Finding the biaxial strain in the (0001) plane that gives InAlN2 (P3m1) a wanted strain normal to the plane

This entry determines, by PBEsol calculations in VASP, the biaxial strain in the (0001) plane at which InAlN2 (P3m1) attains a strain normal to the plane of 0.3 % within 0.1 %. I can only run calculations at the following settings: -1, -0.5, +0.5 and +1 %.

Beginning with +0.5 %, I get -0.3 %.

The value so far is too low. Since a crystal that is stretched in a plane usually gets thinner across it, I move to -0.5 %, which gives 0.3 %.

The result falls inside the tolerance, and I stop the search at this point.